Biaxial strain in the (100) plane as a control on the band gap of Mg2ZnCl6 (C2/m)

For Mg2ZnCl6 (C2/m), the question is which biaxial strain in the (100) plane yields a band gap of 4.671 eV within 0.004 eV. Calculations with PBE+D3(BJ), carried out in VASP, provide the answer. Calculations are available only at the following settings: -1, 0, +1 and +2 %.

A first calculation at +2 % gives a value of 4.591 eV. A value that is too low at the very end of the range leaves only one direction open. The search accordingly moves to +1 %, where the result is 4.620 eV. A linear estimate from the last two results places the target near -0.8 %. We therefore run at -1 %, the closest available setting, and obtain 4.672 eV. The value falls within the tolerance, and the search stops here, having used three runs.